We're looking among 11 crystals of space group Pm for one with a band gap of 1.29 eV, to within 0.10 eV. We work through them one by one, using WC in PySCF 2.15.1. Before any of this, the crystal structures were relaxed using r2SCAN.

Here's the mean atomic mass of each candidate, which we already know:

| candidate | mean atomic mass (u) |
|---|---|
| Al3GaAs2P2 | 45.31 |
| Al3GaSb2As2 | 68.00 |
| Si5GeN8 | 23.22 |
| Al3GaSbAs2P | 56.66 |
| Al5InAs5P | 54.61 |
| AlIn5As5P | 83.89 |
| AlInAg2Se4 | 84.18 |
| In6As5P | 91.21 |
| HfSi5N8 | 30.78 |
| Al6As5P | 47.29 |
| Al4In2As5P | 61.93 |

In crystals of space group Pm, the trend from earlier results is that the band gap is mostly smaller where the mean atomic mass is higher. We'll let that guide the choice.

The first candidate is Al3GaSb2As2, which gives 0.63 eV.

This is too low. A crystal with a lower mean atomic mass is next. This is Al3GaSbAs2P, with a mean atomic mass of 56.66 u. It gives 0.62 eV.

So Al3GaSbAs2P took us further from the target, even though mean atomic mass said otherwise. Mean atomic mass is only a rough guide, and the search continues. Since the result is below the target, we pick Al3GaAs2P2 with its lower mean atomic mass of 45.31 u. That gives 1.37 eV.

This one meets the target of 1.29 eV within the tolerance, which makes it the crystal we were after.